The thickness of a film with (311) faces that gives W (bcc) a chosen surface energy

Runs with PET-OMAD-S in UPET search for the thickness of a film with (311) faces that brings the surface energy of W (bcc) to 3.826 J/m², within 0.009 J/m². The available settings are 3.8, 4.8, 5.8 and 6.7 Å, and nothing in between can be run.

Starting at 6.7 Å yields 3.967 J/m². Already at an end of the range, the first run gave a value that is too high. That leaves settings on one side only. Next is 4.8 Å, which gives 3.831 J/m². That is within the tolerance of the target, so the search ends.